Using VASP 6.6.1 with PBEsol, we locate the biaxial strain in the (001) plane at which Ti2Ga2GeSn (P4mm) reaches a volume per atom of 17.468 Å³ to within 0.060 Å³. The available settings are limited to -3.6, -2.4, -1.2 and 0 %.

We start at 0 % and obtain 17.589 Å³.

We know that stretching a crystal usually gives it more volume. As the present value is too high, the search continues with −1.2 % and obtains 17.280 Å³. No setting meets the tolerance. The target of 17.468 Å³ lies between the results for −1.2 % and 0 %, which are neighbouring settings, but neither result falls within the tolerance. The closer of the two is 0 %, with 17.589 Å³. A linear interpolation between the two results reaches the target at about −0.5 %.